**Selecting from films with (101) faces that contain tellurium by minimum direct gap**

Which of 13 films with (101) faces that contain tellurium has a minimum direct gap of 1.42 eV, within 0.03 eV? The minimum direct gap is calculated for one candidate at a time with PBEsol in GPAW. For each candidate, the mean nearest-neighbour distance has already been calculated. These values are as follows.

```
candidate         crystal structure                    film  mean nearest-neighbour distance (Å)
Cs2RbIn3Te6(101)                  –  8 Å, Cs at the surface                                 2.96
Bi2TeO2(101)                 I4/mmm                   3.8 Å                                 2.30
InTlTe2(101)                 I4/mcm                   5.4 Å                                 2.90
GaTlTe2(101)                 I4/mcm                   7.9 Å                                 2.74
RbInTe2(101)                      –  8 Å, Rb at the surface                                 2.95
BiSbTeO2(101)                     –  8 Å, Sb at the surface                                 2.30
NaGaTe2(101)                 I4/mcm                  10.4 Å                                 2.74
BiAsTeO2(101)                     –  8 Å, As at the surface                                 2.19
LaBiTeO2(101)                     –  8 Å, La at the surface                                 2.45
KInTe2(101)                  I4/mcm                   8.3 Å                                 2.93
RbK2In3Te6(101)                   –   8 Å, K at the surface                                 2.94
RbIn3Au2Te6(101)                  –  8 Å, Au at the surface                                 2.77
InTe(101)                    I4/mcm                   8.1 Å                                 2.86
```

The selection is guided by a trend seen in earlier results for films with (101) faces that contain tellurium: those with a larger mean nearest-neighbour distance tend to have a larger minimum direct gap. The first result, for RbInTe2(101), is 1.50 eV. Since the value exceeds the target, the next candidate has a smaller mean nearest-neighbour distance. This is InTe(101) (2.86 Å), which yields 0.52 eV. A straight line through the last two results puts the target at a mean nearest-neighbour distance of about 2.94 Å. Of the remaining candidates, RbK2In3Te6(101) comes closest (2.94 Å), and it gives 1.47 eV. Drawing a straight line through the last two points gives a mean nearest-neighbour distance of approximately 2.94 Å. Among the candidates not yet calculated, KInTe2(101) (2.93 Å) is nearest, and it gives 1.43 eV. This is the crystal that was sought, and the search ends here.